Finding the right biaxial strain in the (110) plane for a chosen minimum direct gap in BaCu2O2 (I4_1/amd)

Calculations with HSE06, run in VASP 6.6.1, are used here to find the biaxial strain in the (110) plane that brings the minimum direct gap of BaCu2O2 (I4_1/amd) to 2.82 eV within 0.03 eV. The search is confined to -3, -1.5, 0, +1.5 and +3 %, as these are the only settings at which runs can be made.

To begin with, a calculation at 0 % yields 2.68 eV. This lies below the target. A second run at +3 % is needed to find the direction, and it gives 2.89 eV.

The last two points, joined by a straight line, suggest about +2.0 %. Taking the nearest setting, +1.5 %, the result is 2.81 eV. With that, the target of 2.82 eV is met within the tolerance after three runs.